# The minimum direct gap of crystals of four elements: locating a target value

The question to be answered is which of 10 crystals of four elements has a minimum direct gap of 1.70 eV, within 0.20 eV. The minimum direct gap is calculated for one candidate at a time with GLLB-SC in GPAW. Prior to these calculations, each crystal structure was relaxed with PBEsol. The search is guided by the mean atomic mass, which is known for each candidate and given in the table below.

```
candidate,structure,mean atomic mass (u)
ZnAlGaO4,Imma,32
Cs2AgAsBr6,Fm-3m,93
Al2SiGeO7,Cm,24
Sr2ZrSnO6,I4/m,48
Ba2HfTiO6,Amm2,60
Cs2AgSbI6,Fm-3m,126
BaZr3Pb2O9,Amm2,65
MgCdSeS,R3m,62
BaSr2Ti3O9,P-3m1,40
LiZnPO4,I-4,24
```

The selection is guided by earlier results for crystals of four elements, in which a higher mean atomic mass mostly accompanies a smaller minimum direct gap.

The search is begun with Ba2HfTiO6, for which 5.19 eV is obtained. This is too high, so a crystal with a higher mean atomic mass is taken next: Cs2AgSbI6, whose mean atomic mass is 126 u. It gives 1.73 eV. This crystal meets the target within the tolerance, and no further candidates are examined after two runs.